## GeO2 (rutile): tuning the electron affinity through the thickness of a film with (100) faces

The target is an electron affinity of 6.458 eV for GeO2 (rutile), with a tolerance of 0.010 eV. The setting to be varied is the thickness of a film with (100) faces. All runs use LDA in GPAW 26.7.0. The structures used here come from an earlier relaxation with r2SCAN. The choice of setting is limited. A run can be made at 4.4, 6.6, 8.9 and 11.1 Å only.

We begin at 6.6 Å. The result is 6.370 eV. The value is below the target. The direction to move is not yet known, so we try 11.1 Å. The result is 6.534 eV.

Between 6.6 Å and 11.1 Å the value must pass the target. The setting 8.9 Å lies in that interval. It gives 6.462 eV. This is within the tolerance. No further run is needed.